Adjustment of pressure to obtain a given band gap in LiCl (rock salt)

The aim is to find the pressure for which LiCl (rock salt) has a band gap of 7.08 eV, to within 0.02 eV. Calculations with PBE+D3, carried out in SIESTA 5.4.2, serve this purpose. Only the settings 0, 2.5, 5 and 7.5 GPa are accessible to calculation.

The starting point is 0 GPa, which gives 6.51 eV. The search began at the edge of the range of settings, where the computed value proved too low. All remaining candidates lie on a single side, and among them 2.5 GPa is examined next, with a result of 6.97 eV. Although the previous step moved toward the target, it fell short. The search continues further at 7.5 GPa, which yields 7.12 eV. According to a linear estimate from the last two runs, the target lies at about 6.2 GPa. The calculation is carried out at 5 GPa, the nearest available setting, and produces 7.07 eV. With this result the target of 7.08 eV is met within the tolerance, and the search is complete.